The biaxial strain in the (0001) plane at which AlGa5In2N8 (P3m1) reaches a given minimum direct gap

Search for the biaxial strain in the (0001) plane that brings the minimum direct gap of AlGa5In2N8 (P3m1) to 0.59 eV, within 0.01 eV. The values are calculated with PBE+D3(BJ) in GPAW 26.7.0. Structures: relaxed first with PBE, a separate method. Runs can be made only at -1.6, -0.8, 0, +0.8 and +1.6 %. Settings in between cannot be run.

A first calculation at 0 % yields 0.54 eV.
Too low. A single run cannot tell which way to go. The next run is at -1.6 %: 0.45 eV.
A straight line through the last two runs reaches the target at about +0.89 %. The nearest available setting is +0.8 %. It gives 0.57 eV.
Go further in the same direction. At +1.6 %, the result is 0.59 eV.
The target was 0.59 eV. This result is within the tolerance, so the search ends.

Below is every run from the text above, in the order of calculation.

```
strain (%)  minimum direct gap (eV)
0                              0.54
-1.6                           0.45
0.8                            0.57
1.6                            0.59
```